We want to find the biaxial strain in the (10-10) plane at which Al3Cu2 (P-3m1) has a density of 4.848 g/cm³, allowing 0.010 g/cm³ either way. Each run is a calculation with r2SCAN in VASP 6.6.1. Runs are available at -1.6, -0.8, 0, +0.8 and +1.6 % and at no other settings.

We start at +1.6 % and get 4.659 g/cm³. It helps to recall that stretching a crystal usually lowers its density. With the value too low, this points us toward +0.8 %, which gives 4.710 g/cm³.

A linear estimate from the last two runs points to about −1.36 %. The nearest setting available is −1.6 %, and there the result is 4.854 g/cm³. This lies within the tolerance, so we are done.